Searching point defects in crystals that contain magnesium for a given maximum gap near the Fermi level

This page records a search among 14 point defects in crystals that contain magnesium for a maximum gap near the Fermi level of 1.6 eV (tolerance 0.1 eV). Each candidate was calculated individually with r2SCAN as implemented in the unnamed code. The following table lists the distance to the site's neighbours of each candidate, taken from earlier calculations.

| candidate | crystal structure | defect | mean distance to neighbours (Å) |
|---|---|---|---|
| MgSiO3 | R-3 | Au-doped, cell of 70 atoms | 2.25 |
| MgSiP2 | I-42d | Sb-doped, cell of 64 atoms | 2.54 |
| MgIn4HgS8 | F-43m | Au-doped, cell of 56 atoms | 2.47 |
| Mg2Zn3CdO6 | Cm | La-doped, cell of 36 atoms | 2.27 |
| MgGeN2 | Pna2_1 | In-doped, cell of 32 atoms | 2.11 |
| Mg2Mo3O8 | P6_3mc | In-doped, cell of 26 atoms | 2.13 |
| MgSc2GeO6 | P2_1/c | F-doped, cell of 40 atoms | 2.20 |
| Mg2Zn3S5 | R3m | As-doped, cell of 30 atoms | 2.52 |
| Mg2AsI | P3m1 | 25% Te, −0.75% biaxial strain in the (0001) plane | 2.77 |
| MgCu2GeTe4 | I-42m | Hg-doped, cell of 40 atoms | 2.83 |
| Mg2ZnCd2HgTe6 | C2 | In-doped, cell of 36 atoms | 2.88 |
| Mg2ZnSe2S | I-4m2 | 11.1% As | 2.67 |
| Mg2SiGeN4 | P2_1 | Al-doped, cell of 32 atoms | 1.92 |
| MgZn2O3 | I-4m2 | Al-doped, −2.4% biaxial strain in the (001) plane, cell of 30 atoms | 1.78 |

In earlier results for point defects in crystals that contain magnesium, crystals with a larger distance to the site's neighbours have mostly shown a smaller maximum gap near the Fermi level. This observation is used to choose among the candidates. For As-doped Mg2Zn3S5, the first candidate, the calculated maximum gap near the Fermi level is 1.4 eV. As the result falls short of the target, the search moves to a smaller distance to the site's neighbours. The next candidate, Au-doped MgIn4HgS8 (2.47 Å), yields 1.1 eV. The result for Au-doped MgIn4HgS8 does not follow the expected trend and moves away from the target. The distance to the site's neighbours is therefore only a partial guide, and further candidates are considered. The next candidate is La-doped Mg2Zn3CdO6, selected for its smaller distance to the site's neighbours of 2.27 Å, since the previous value was too low. Its result is 1.6 eV. This is the crystal that was looked for, and the search concludes after three runs.